This problem asks for the share of Zn replaced by Cd that brings the lattice parameter c of Zn2BeTe3 (Imm2) to 6.0762 Å, within 0.0200 Å. Each run is a PBEsol calculation in the unnamed plane-wave code. Only the settings 0, 25, 50, 75 and 100 % are available for the runs.

Starting at 100 %, the calculation gives 6.2694 Å. The first run, at the extreme setting, gave a value that was too high, which leaves only one direction open. The run at 50 % comes next and yields 6.0700 Å. This lies within the tolerance of the target value, and no further runs are needed. By interpolation between the runs, a value of exactly 6.0762 Å corresponds to about 51.6 %.